Among 12 crystals of space group P-6m2, I searched for a Debye temperature of 440 K within 20 K, running PET-OMat-S in UPET 0.3.1 for one candidate at a time. Known volumes per atom from earlier calculations, per candidate:

| candidate | volume per atom (Å³) |
|---|---|
| Mn3Fe3Si2 | 11.255 |
| Ni2BiAs | 17.076 |
| Cu2TeSe | 18.967 |
| Co3Ge2 | 13.005 |
| V5W2N7 | 9.163 |
| TaNbVN3 | 10.277 |
| NaLaNi4Si2 | 17.413 |
| NiRu2Mo | 13.654 |
| Ge3C | 18.105 |
| Mg2CrMoN4 | 9.277 |
| V2CN | 10.419 |
| AlGaIn2O6 | 11.633 |

In crystals of space group P-6m2, the volume per atom and Debye temperature have mostly moved in opposite directions in earlier results: a larger volume per atom, a lower Debye temperature. That is used to pick the next candidate.

First candidate: Ge3C, with a Debye temperature of 352 K. Too low. Moving to a smaller volume per atom, I ran Ni2BiAs (volume per atom 17.076 Å³) and got 221 K. For Ni2BiAs the value moved away from the target. The tendency with volume per atom does not hold here. Since the value is too low, a smaller volume per atom is needed. NiRu2Mo, with 13.654 Å³, gives 431 K. That is close enough to 440 K to be within the tolerance, so this crystal is the one sought.